Search among crystals that contain nitrogen for a given band gap

Among 9 crystals that contain nitrogen, one with a band gap of 2.924 eV (within 0.100 eV) is sought. Candidates are calculated one after the other with HSE03 in the unnamed code. Prior to these calculations, the geometries were relaxed using another method, PBE.

The known values of mean atomic mass for all candidates are given in the following table.

```
candidate          mean atomic mass (u)
In4P3N (R3m)                       70.8
ScAlIn2N4 (P-42m)                  44.7
GaInN2 (Pna2_1)                    53.1
TaW2MoCN3 (P3m1)                   87.3
AlGa2N3 (R3)                       34.7
Ti2N2O (Cmc2_1)                    27.9
YSc3AlN5 (R3m)                     32.1
Al3Ga2InN6 (P3m1)                  34.9
Y2ScInN4 (I4/mmm)                  49.2
```

Since earlier results for crystals that contain nitrogen show that a smaller band gap is mostly found together with a higher mean atomic mass, the candidates were chosen accordingly.

A first calculation for YSc3AlN5 yields 0.888 eV. As the result is below the target, Ti2N2O was chosen next for its lower mean atomic mass (27.9 u). This gives 2.951 eV. The result lies within tolerance, so this is the crystal being searched for.